## Screening crystals of space group P4/mmm to match a target linear thermal expansion coefficient at 300 K

In this example we had 11 crystals of space group P4/mmm and wanted to find one with a linear thermal expansion coefficient at 300 K of 13.25 ×10⁻⁶/K, within 0.90 ×10⁻⁶/K. We calculated the linear thermal expansion coefficient at 300 K with PBEsol in VASP, one candidate at a time. For each candidate, the shear modulus was available from earlier calculations, and we gathered these values into the table below.

```
candidate,shear modulus (GPa)
SrLa,9
K2PdCl4,8
HfTiC2,186
NiRu,132
RhIr,209
KCu4S3,21
BaPbF4,25
YScSb2,37
LuTiN2,178
LuBi2IO4,44
Ti2RuMo,82
```

Among crystals of space group P4/mmm, a higher shear modulus had mostly gone together with a smaller linear thermal expansion coefficient at 300 K in earlier results. This pattern helped us decide which candidate to try.

We began with NiRu and obtained a linear thermal expansion coefficient at 300 K of 8.64 ×10⁻⁶/K. The last value was too low, so we looked for a lower shear modulus. With 82 GPa, Ti2RuMo fit, and it gave 6.96 ×10⁻⁶/K. Against the rule of thumb, Ti2RuMo took us further from the target. This showed that the shear modulus alone did not decide the result, and the search went on. Since the value was too low, the next candidate needed a lower shear modulus. We took LuBi2IO4 (44 GPa), which gave 13.60 ×10⁻⁶/K. With 13.60 ×10⁻⁶/K, LuBi2IO4 reached the target, so we stopped after three runs.